### Tuning the mean nearest-neighbour distance of TaAl (WC type) through the thickness of a film with (11-20) faces

The aim of this part of the work was to locate the thickness of a film with (11-20) faces for which the mean nearest-neighbour distance of TaAl (WC type) equals 2.773 Å within a tolerance of 0.002 Å. The calculations were carried out with PBE in VASP 6.6.1. Since runs are possible only at 4.4, 5.9, 7.3 and 8.8 Å, the answer is restricted to these values.

At 4.4 Å, the initial run gives 2.723 Å. The opening run used an extreme setting and fell short of the target. This left settings on only one side to test, so 7.3 Å was tried next and yielded 2.772 Å. With 2.772 Å at 7.3 Å, the target is met, and the search was completed in two runs.